Target shear modulus within crystals that contain indium

This search goes through 17 crystals that contain indium, one at a time, until one shows a shear modulus of 21.56 GPa within 3.00 GPa. Method: PBE in the unnamed code.

Volume per atom of each candidate, from earlier calculations:

```
candidate      structure  volume per atom (Å³)
In4Si3GeO14         R-3m                 10.15
GaIn3As2P2           R3m                 26.54
GaIn2Sb2N           P3m1                 26.97
Al3In3Sb2AsP3       Pmm2                 26.73
GaInP2                Cm                 23.52
AlInP2              P3m1                 23.51
AlInO3               R3m                 11.24
Y2Al5In           I4/mmm                 20.28
GaInAs2            P-4m2                 26.57
AlInCdO4             R3m                 12.66
AlIn2Sb2P           P3m1                 30.89
Ga3InO6               R3                 10.79
InPO4               Cmmm                 10.33
In2CdSe4             I-4                 30.38
Sc3InO6              R-3                 12.24
In5AsP4              R3m                 27.05
InPt5Pb           P4/mmm                 18.60
```

Earlier results for crystals that contain indium show that those with a larger volume per atom mostly have a lower shear modulus. This guides the choice.

1. Starting with GaInP2: 39.40 GPa.
2. That is too high, so the next candidate should have a larger volume per atom: AlIn2Sb2P, with 30.89 Å³, which gives 24.37 GPa.

Close enough to 21.56 GPa, so this crystal is the one looked for.